Which of 14 crystals of space group Pmm2 has an effective electron mass of 1.17 mₑ, to within 0.04 mₑ? To find out, the effective electron mass is calculated for one candidate at a time with GLLB-SC in GPAW. The crystal structures had already been relaxed with PBEsol before these calculations were made. Previous calculations supply the band gap of all the candidates, gathered in the table below.

```
candidate     band gap (eV)
Ga3As2P               1.579
Be2Cd4Te5Se           1.858
Ga2In2AsP3            1.290
Mg3ZnSeS3             4.819
Ga8SbAs6P             0.850
B3AsP2                1.635
Cd3TeSeS              1.215
BeCd2PbSe4            1.583
Ca2Mg2As2IBr          2.824
Mg2Cd4Te5Se           2.139
BaTi2PbO6             3.305
ZrHf3O8               7.586
Zr3HfO8               7.294
Ba2ZrTiO6             4.543
```

Looking at earlier results for crystals of space group Pmm2, a larger band gap generally comes with a larger effective electron mass. This trend, limited to crystals of space group Pmm2, shapes the search.

For Mg2Cd4Te5Se, the first crystal calculated, the effective electron mass is 0.15 mₑ. Too low, so we turn to a larger band gap, choosing Zr3HfO8 (7.294 eV), which gives 1.07 mₑ. The last result is too low. Going to a larger band gap means ZrHf3O8, with 7.586 eV, and its result is 1.19 mₑ. This crystal is the one the search set out to find.